## A search over crystals of two elements for a given Debye temperature

The question here is which of 9 crystals of two elements has a Debye temperature of 209 K, within 10 K. The Debye temperature is calculated with PET-OMAD-S in UPET, one candidate at a time.

The table below lists the mean nearest-neighbour distance for each candidate, taken from earlier calculations.

| candidate | structure | mean nearest-neighbour distance (Å) |
|---|---|---|
| LuRh2 | cubic Laves | 2.76 |
| BaAl4 | Fmmm | 2.84 |
| SnS2 | Fd-3m | 2.57 |
| BiSe3 | P4/mmm | 2.72 |
| HfAl3 | I4/mmm | 2.77 |
| NbN | WC type | 2.22 |
| LiBi | P4/mmm | 3.15 |
| Si5Ge | C2/m | 2.35 |
| AlOs | CsCl type | 2.59 |

What helps here is that, for crystals of two elements, earlier results show a larger mean nearest-neighbour distance mostly going with a lower Debye temperature. I picked candidates on that basis.

First came Si5Ge. Its Debye temperature came out at 496 K. The result lies above the target. The next candidate was BaAl4, with a larger mean nearest-neighbour distance of 2.84 Å, and it gave 317 K. Drawing a straight line through the last two results, the target should lie near a mean nearest-neighbour distance of 3.14 Å. The closest remaining candidate is LiBi (3.15 Å), which gave 163 K. The short version is that the search found nothing. Its guiding rule and the values we have so far point to a mean nearest-neighbour distance between 2.84 Å and 3.15 Å for the crystal we are after. Among the candidates still untried, none has a value in that interval. Of everything we computed, LiBi was nearest, at 163 K.